### Finding the biaxial strain in the (0001) plane that gives LaCo5 (P6/mmm) a target volume per atom

The aim is to find the biaxial strain in the (0001) plane that brings the volume per atom of LaCo5 (P6/mmm) to 14.346 Å³, within 0.030 Å³. Each run is a PBE calculation in VASP. For reference, the available settings are -2, -1, 0, +1 and +2 %, and no others.

A first run is made at 0 %. The result is 14.484 Å³.

So far the result is too high, and stretching a crystal usually gives it more volume. The search therefore continues with -2 %, and the value becomes 14.179 Å³.

The last two points define a straight line that meets the target at about -0.9 %. At -1 %, the closest available setting, the value is 14.335 Å³.

The result meets the target within the tolerance, which ends the search after three runs.